## Mg2CdHgTe4 (Cm): finding the biaxial strain in the (001) plane that gives a target volume per atom

Using PBEsol in Quantum ESPRESSO, we searched for the biaxial strain in the (001) plane at which Mg2CdHgTe4 (Cm) has a volume per atom of 34.024 Å³, within 0.040 Å³. Only -1.5, -0.75, 0, +0.75 and +1.5 % are available as settings for the runs.

The first run, at 0 %, gives 33.927 Å³. The current result is too low. Because stretching a crystal usually gives it more volume, the search moved to +1.5 %, which gave 34.303 Å³.

The results at 0 % and +1.5 % bracket the target. A run at +0.75 %, between them, gives 34.119 Å³. 0 % and +0.75 % are adjacent settings, and the target of 34.024 Å³ falls between their results. Neither result lies within the tolerance. The search therefore ends without a match. The nearest result is 34.119 Å³, from +0.75 %. By linear interpolation, the target would be reached near +0.38 %.